Determination of the pressure at which AuSi4 (Ccce) attains a given lattice parameter b

The question to be answered is at which pressure the lattice parameter b of AuSi4 (Ccce) reaches 10.4639 Å, within 0.0100 Å. It is answered by calculations with PET-OMat-S in UPET. The settings at which a calculation may be performed are restricted to 0, 2.5, 5 and 10 GPa.

The first run, at 10 GPa, gives 10.1874 Å. It is known that pressure usually shortens the lattice parameters. With the current value too low, the setting is therefore moved to 2.5 GPa, and 10.3811 Å is obtained. A straight line through the last two runs reaches the target at about −0.7 GPa. The nearest available setting is 0 GPa, which gives 10.4689 Å. With 10.4689 Å at 0 GPa, the result lies within the tolerance, and the search is ended after three runs.